Selecting from crystals of space group R-3 that contain oxygen on the basis of minimum direct gap

Among 11 crystals of space group R-3 that contain oxygen, we seek one with a minimum direct gap of 4.10 eV to within 0.10 eV, calculating the minimum direct gap with LDA in GPAW 26.7.0 for one candidate at a time. The calculations employ structures relaxed in advance with PBEsol. Known values of the mean atomic mass for all candidates are summarised as follows.

```
candidate  mean atomic mass (u)
SrSnO3                     50.9
MgSnO3                     38.2
Al3GaO6                    24.7
ScGaO3                     32.5
NaNbO3                     32.8
LiTaO3                     47.2
NaBiO3                     56.0
KTaO3                      53.6
In6MoO12                   51.4
CaMgC2O6                   18.4
ScInBi2O6                  67.4
```

The choice of candidates is guided by the observation, from earlier results for crystals of space group R-3 that contain oxygen, that a higher mean atomic mass tends to coincide with a smaller minimum direct gap.

1. The search starts with ScGaO3, yielding 4.33 eV.
2. Since the result lies above the target, the next candidate should have a higher mean atomic mass. The choice is NaNbO3 (32.8 u), giving 4.10 eV.

As this matches the target within the tolerance, the crystal sought has been found and the search terminates.